The task is to find the pressure at which the mean nearest-neighbour distance of GaIn3Se3S (P3m1) reaches 2.54 Å, within 0.01 Å. This is answered by calculations with PBEsol+D3 in SIESTA 5.4.2. Calculations can be carried out only at the following settings: 0, 2, 4 and 8 GPa.

The first run, at 8 GPa, gives 2.51 Å.

The result so far is too low, and since pressure usually brings the atoms closer together, the setting 2 GPa is the appropriate next step. It gives 2.56 Å.

The straight line through the two most recent results meets the target at roughly 4.4 GPa. At 4 GPa, the nearest setting available, the result is 2.54 Å.

The result agrees with the target of 2.54 Å within the tolerance, so the search is complete after three runs.